At which biaxial strain in the (0001) plane does the volume per atom of B (R-3m) come to 7.01 Å³, to within 0.02 Å³? Calculations with PBEsol in GPAW 26.7.0 are used to find out. Permitted settings for the runs: -3, -2, -1 and 0 %.

At 0 %, the calculated value is 7.14 Å³.

The last value is too high. Because stretching a crystal usually gives it more volume, the search moves to -1 %. The result there is 7.00 Å³.

The result is within the tolerance, so no further runs are needed. Total: two runs.

By interpolation between the calculated points, exactly 7.01 Å³ corresponds to roughly -0.93 %.